In this exercise I search 16 sulfur-doped crystals for a substitution energy of 2.96 eV, within 0.20 eV, calculating one candidate at a time with SevenNet-0 in SevenNet. From earlier calculations I already know the change in volume per atom of every candidate:

```
candidate,crystal structure,defect,change in volume (%)
TiTaCN,R3m,"S-doped, cell of 28 atoms",2.46
AlN,P6_3/mmc,"S-doped, cell of 32 atoms",5.34
Rb3As,P6_3/mmc,"S-doped, cell of 24 atoms",-0.12
LaCuO3,R-3c,"S-doped, cell of 40 atoms",2.43
CaF2,fluorite,"S-doped, cell of 48 atoms",2.82
TiSi2Ge3N8,Pm,"S-doped, cell of 42 atoms",2.40
Mn6Ni16P7,Fm-3m,"S-doped, cell of 29 atoms",0.19
In3AsP2,I-4m2,"S-doped, cell of 30 atoms",-0.47
ScAl5N6,R3,"S-doped, cell of 24 atoms",5.44
AlGaAsN,R3m,"S-doped, cell of 28 atoms",-0.61
Zr2Hf2CN3,R3m,"S-doped, cell of 32 atoms",2.50
HfC,I4/mmm,"S-doped, +0.5% biaxial strain in the (001) plane, cell of 32 atoms",0.92
Ca6Pb2SeN,Fm-3m,"S-doped, cell of 40 atoms",-1.03
Al4InSb5,R3m,"S-doped, cell of 30 atoms",-2.77
Ca6PtO8,Fm-3m,"S-doped, cell of 60 atoms",2.68
Ca2PtO4,Pbam,"S-doped, cell of 28 atoms",5.06
```

For sulfur-doped crystals, a larger change in volume per atom has mostly gone with a higher substitution energy in earlier results, and this guides my choice.

Starting with S-doped Mn6Ni16P7, I find 1.73 eV.

This is too low, so I take a crystal with a larger change in volume per atom next: S-doped HfC, whose change in volume per atom is 0.92 %. It gives -1.01 eV.

Against the rule of thumb, S-doped HfC takes me further from the target. The change in volume per atom alone does not decide the result, and I go on. Since the value is too low, I move to S-doped AlN, whose change in volume per atom is larger at 5.34 %. The result is 3.04 eV.

The result for S-doped AlN is 3.04 eV, which meets the target. I stop here after three runs.